Search over the biaxial strain in the (0001) plane for Ga8Se7S (P3m1), target band gap 1.53 eV, tolerance 0.03 eV. Method PBE+D3, program SIESTA. Before these calculations, each structure was relaxed with PBE+D3(BJ). Settings that can be run are limited to -3.6, -2.4, -1.2 and 0 %.

Starting at 0 %, the result is 0.90 eV. The starting setting was the end of the available range, and its value was too low. The search can move in one direction only. Next: −1.2 %, giving 1.19 eV. From a linear estimate through the last two points, the target lies at about −2.6 %. The nearest setting available is −2.4 %, which gives 1.40 eV. The last two runs, joined by a straight line, put the target near −3.1 %. At −3.6 %, the nearest setting, the result is 1.52 eV. That meets the target 1.53 eV within tolerance. Search stopped after four runs.

Each of the runs above appears in the following table, earliest first.

| strain (%) | band gap (eV) |
|---|---|
| 0 | 0.90 |
| −1.2 | 1.19 |
| −2.4 | 1.40 |
| −3.6 | 1.52 |